Worked example: which of the crystals that contain tantalum has the wanted mean nearest-neighbour distance

Our target is a mean nearest-neighbour distance of 2.237 Å, with a tolerance of 0.020 Å. The candidates are 11 crystals that contain tantalum. We compute their mean nearest-neighbour distances one by one with PET-OMAD-S in UPET. Each candidate's mean atomic mass is given below. These values are known before the search begins.

```
candidate   structure  mean atomic mass (u)
ZrTiTa2Si4         Pm                    77
Ta3Au           Fm-3m                   185
TaNbMo2          Cmmm                   116
HfTa2Si6         C222                    79
HfTaN            P31m                   124
TaWSi2Ge2        Cmmm                    94
TaIr5            C2/m                   190
TaNb5N6         P-6m2                    61
TaNbN2           Pmm2                    75
Ta5Sb3As           Cm                   149
TaNb5C2N4        C2/m                    60
```

Among crystals that contain tantalum, a higher mean atomic mass mostly goes with a larger mean nearest-neighbour distance. This is known from earlier results. It helps us choose the next candidate. The search begins with TaNbN2, which gives 2.206 Å. That value is too low. A higher mean atomic mass should help, so we try HfTa2Si6 (79 u). The result is 2.581 Å. This is too high. So we choose a crystal with a lower mean atomic mass: ZrTiTa2Si4, with 77 u. It gives 2.511 Å. The results so far, together with the rule that guided the search, place the wanted crystal at a mean atomic mass between 75 u and 77 u. None of the untried candidates has a mean atomic mass in that range. The closest result was that of TaNbN2, at 2.206 Å. The search therefore ends here without a match.